## Finding the strain along [110] under uniaxial stress at which RhRe (P4/mmm) reaches a target density

To find the strain along [110] under uniaxial stress that brings the density of RhRe (P4/mmm) to 16.627 g/cm³ (tolerance 0.009 g/cm³), we ran a series of PBE calculations in GPAW. Within this study, runs can be made at -1, 0, +1 and +2 % and at no other setting.

The first run, at 0 %, gives 16.688 g/cm³. At this stage the result was too high. It is known that stretching a crystal usually lowers its density, so +2 % was chosen next, giving 16.571 g/cm³. At +1 %, the setting closest to the linear estimate of +1.0 %, the result is 16.630 g/cm³. No further settings were tried, as this value falls within the tolerance. The search thus required three runs.